For K3AuO (Pm-3m), the share of K replaced by Na is varied until the shear modulus is within 0.4 GPa of 12.8 GPa. The runs use PBEsol in VASP. No runs can be made at settings other than 0, 16.7, 66.7, 83.3 and 100 %.

The initial run is at 100 %. It gives 21.6 GPa. The first run used the setting at one end of the range. Its value was too high. Only settings on one side are left, so 83.3 % is next. It gives 19.4 GPa. The last two runs define a straight line that meets the target at about 33 %. Running at the nearest available setting, 16.7 %, gives 13.8 GPa. From a straight line through the two latest points, the target lies at about 5 %. At 0 %, the nearest setting, the result is 12.7 GPa. The result lies close enough to the target of 12.8 GPa, so no further run is needed.